Which of 10 crystals that contain tantalum has a Young's modulus of 395.02 GPa, within 10.00 GPa? To answer this, the candidates are calculated one at a time with PET-OMAD-S in UPET. The following table collects known values. It lists the formation energy of each candidate, as found in earlier calculations.

```
candidate    structure  formation energy (eV/atom)
Ta3NbC4          Pm-3m                       -0.68
TaMoN              R3m                       -0.67
Ta2Pd5Ir5         P2/c                       -0.37
TaW          CsCl type                       -0.07
TiTa4Mo5        P4/mmm                       -0.14
Ta2NbV2C5         Imm2                       -0.58
TaNbBiAs          Imm2                       -0.12
TaV5N6           P-62m                       -1.29
TaNb2P3             Cc                       -1.08
TaNb2VAs2P2       Pmm2                       -0.84
```

The choice is guided by earlier results. For crystals that contain tantalum, those with a higher formation energy mostly show a lower Young's modulus.

1. The first calculation is for TaNb2VAs2P2. Its Young's modulus is 237.95 GPa.
2. The result is too low. The next candidate is TaV5N6, with a lower formation energy of -1.29 eV/atom. It gives 477.86 GPa.
3. A straight line through the last two results puts the target at a formation energy of about -1.13 eV/atom. Of the candidates left, TaNb2P3 comes nearest, at -1.08 eV/atom. It gives 250.87 GPa.

The wanted formation energy lies between -1.29 eV/atom and -1.08 eV/atom, judging by the results and the rule that guided the search. No untried candidate falls in this range. The search therefore ends here, after three runs. The closest value was 477.86 GPa, for TaV5N6.